# Which of the crystals that contain nitrogen reaches the wanted effective electron mass?

Among 15 crystals that contain nitrogen, we look for an effective electron mass of 0.815 mₑ, within 0.040 mₑ. One candidate at a time, rev-vdW-DF2 calculations in CP2K 2026.2 give the effective electron mass. The crystal structures used here are relaxed beforehand with PBE.

The following table gives the minimum direct gap of the candidates, taken from earlier calculations.

| candidate | structure | minimum direct gap (eV) |
|---|---|---|
| ZrSi5N8 | Pm | 2.648 |
| BaNa2MgPNO8 | P3 | 4.522 |
| HfSi5N8 | Pm | 2.949 |
| Ga4P3N | P-4m2 | 0.407 |
| Sc3InN4 | P-43m | 2.141 |
| Ga5InN6 | R3 | 1.103 |
| LuTaN2F2 | P-4m2 | 2.377 |
| MgGe2PbN4 | Cm | 1.324 |
| Al6PN5 | Cm | 0.755 |
| ScBN2 | Pna2_1 | 1.882 |
| ScInN2 | Pna2_1 | 2.098 |
| ZnSiN2 | Pna2_1 | 3.469 |
| Y2AlBN4 | Cm | 2.156 |
| YSc3Al4N8 | R-3m | 0.714 |
| ScTaN2F2 | P-4m2 | 2.635 |

For crystals that contain nitrogen, earlier results link a larger minimum direct gap to a larger effective electron mass in most cases, and we pick candidates accordingly.

First comes HfSi5N8, with a result of 0.967 mₑ. Too high, so we pick LuTaN2F2, with a smaller minimum direct gap of 2.377 eV, and get 0.807 mₑ. This crystal matches the target of 0.815 mₑ, and the search ends.